The question for Rb2WCl6 (Fm-3m) is which thickness of a film with (111) faces puts its mean nearest-neighbour distance at 2.597 Å, allowing 0.001 Å either way. We find out with PET-OMAD-S calculations in UPET 0.3.1. Calculations were possible only at 5.7, 11.4, 17 and 22.7 Å.

At 17 Å, the first calculation gives 2.601 Å. This is too high, but a single point does not show the direction, so we make a second run at 5.7 Å. The result is 2.583 Å. Since the results at 5.7 Å and 17 Å bracket the target, the next run is at 11.4 Å, in between. The result is 2.596 Å. That meets the target: at 11.4 Å the value is 2.596 Å, after three runs in total.

Below is the full list of runs from this part of the work, in chronological order.

```
thickness (Å)  mean nearest-neighbour distance (Å)
17                                           2.601
5.7                                          2.583
11.4                                         2.596
```